Share of P replaced by As and the volume per atom of MgSiP2 (I-42d)

Calculations with PET-OMat-S in UPET are used to locate the share of P replaced by As at which the volume per atom of MgSiP2 (I-42d) equals 22.552 Å³ to within 0.100 Å³. Runs are available only at 0, 25, 50, 75 and 100 %.

A first calculation at 0 % yields 21.179 Å³. With the first run at an end of the range and its result too low, the remaining candidates lie on one side. 25 % is run next and gives 21.870 Å³. A linear estimate from the last two runs puts the target near 50 %. The closest setting available is 50 %, and it yields 22.572 Å³. This meets the target of 22.552 Å³ within the allowed deviation. No further runs are needed.